We look for the biaxial strain in the (0001) plane at which InGe2SbTe5 (P3m1) has a mean nearest-neighbour distance of 2.901 Å. A result within 0.002 Å of this counts as a match. All runs use r2SCAN+rVV10 in the unnamed plane-wave code. Before we look for an answer, keep in mind that calculations can only be run at a fixed set of settings, namely -2.4, -1.2, 0, +1.2 and +2.4 %.

As a starting point we choose -2.4 %, and the calculation gives 2.890 Å. The value so far is too low. We know that stretching a crystal usually moves its atoms apart, so the next setting should lie on the side this points to. We try -1.2 %, which gives 2.900 Å. That result lies within the tolerance, and we can stop here. The search took two runs.